### InAlN2 (R-3m): band gap against shear strain between [1-100] and [0001]

Aim: find the shear strain between [1-100] and [0001] at which InAlN2 (R-3m) has a band gap of 1.747 eV, within 0.010 eV. Method: PBEsol, run in Quantum ESPRESSO 7.5. No setting other than 0, +1.12, +2.25 and +3.38 % can be run.

At 0 %, the first calculation gives 1.953 eV. The first run used the setting at one end of the range, and its value was too high. Only settings on one side remain, so +2.25 % is next. It gives 1.810 eV. On a linear estimate the target lies at about +3.2 %. The nearest setting that can be used is +3.38 %. It gives 1.742 eV. This lies close enough to the target of 1.747 eV, and the search stops after three runs.